For a set of 12 crystals that contain iron, the task is to find one with a net spin moment per atom of 1.881 μB, within 0.060 μB. Candidates are calculated one by one with AM05 in VASP 6.6.1. The crystal structures had been relaxed with PBEsol before these calculations. For each candidate, the density of states near the Fermi level was already available from earlier calculations:

```
candidate          DOS within 0.2 eV of the Fermi level (states/eV per atom)
Fe4CoNi5 (P4/mmm)                                                       0.75
Fe2Pb (P6_3/mmc)                                                        1.00
ZrFe2Sn2 (I4/mmm)                                                       0.86
FeCoNi2 (Pmma)                                                          0.73
CrFeTe2 (P-3m1)                                                         0.50
MnFeNiPt (Cmmm)                                                         1.30
MnFe2Co (P4/mmm)                                                        1.15
FeCo (R-3m)                                                             1.29
MnFe2Co2 (Fmm2)                                                         1.36
FeNi (P4/mmm)                                                           0.63
CaMnFeP2 (I-4m2)                                                        0.86
ZrFe2Ge2 (I4/mmm)                                                       1.06
```

The next candidate was chosen using a trend from earlier results for crystals that contain iron: a higher density of states near the Fermi level mostly goes with a larger net spin moment per atom. Starting with CrFeTe2, the calculated net spin moment per atom is 1.004 μB. Because this is too low, we move to a higher density of states near the Fermi level and calculate ZrFe2Sn2, whose density of states near the Fermi level is 0.86 states/eV per atom. This gives 1.016 μB. This is too low, so a crystal with a higher density of states near the Fermi level is next: FeCo, whose density of states near the Fermi level is 1.29 states/eV per atom. It gives 1.996 μB. The value lies above the target. The next candidate, ZrFe2Ge2, has a lower density of states near the Fermi level of 1.06 states/eV per atom and gives 0.384 μB. The value lies below the target. The next candidate, MnFe2Co, has a higher density of states near the Fermi level of 1.15 states/eV per atom and gives 1.863 μB. This is within the tolerance, and the search ended after five runs with this crystal.